Here's a search for the pressure at which Ti2SiGe (Pmmm) has a density of 5.50 g/cm³ (tolerance 0.03 g/cm³). All runs are PBE, done in CP2K 2026.2. Keep in mind that runs are only possible at 0, 5, 10 and 15 GPa, so the answer has to be one of those settings.

First run: 0 GPa, giving 5.26 g/cm³.

As the value is too low and pressure raises the density, the search shifts to 5 GPa. That run gave 5.49 g/cm³. This one is inside the tolerance, which ends the search.